# Finding the biaxial strain in the (001) plane at which HfNbN2 (Cm) reaches a target volume per atom

The goal is to find the biaxial strain in the (001) plane that brings the volume per atom of HfNbN2 (Cm) to 10.766 Å³, with a tolerance of 0.020 Å³. Each run is a PBEsol calculation in VASP. The available runs cover -1, 0, +1 and +2 %, and no other settings.

At +2 %, the first calculation gives 11.226 Å³.

At this point the result is too high, and stretching a crystal usually gives it more volume. The search therefore continues with +1 %, which yields 11.071 Å³.

Drawing a straight line through the last two results, we expect the target at about -1.0 %. We run at the closest available setting, -1 %, and get 10.778 Å³.

That meets the target of 10.766 Å³ within the tolerance, and the search ends.